Choosing the biaxial strain in the (001) plane that gives MgZnO2 (P4/mmm) a target minimum direct gap

The task in this exercise is to find the biaxial strain in the (001) plane that brings the minimum direct gap of MgZnO2 (P4/mmm) to 2.529 eV, to within 0.010 eV, using PBE as implemented in FLEUR. Calculations are available only at the following settings: 0, +1, +2 and +3 %.

Starting at 0 %, the calculation yields 2.621 eV. Here the first result is too high, and it came from an extreme setting. That leaves settings on one side only. Taking +2 % next, we obtain 2.433 eV.

Drawing a straight line through the last two points gives an estimate of about +1.0 %. We run the nearest setting, +1 %, and get 2.527 eV. Since this result is within the tolerance of the target, no further run is needed.

The table below lists every run described above, in the order in which it was made.

```
strain (%)	minimum direct gap (eV)
0	2.621
2	2.433
1	2.527
```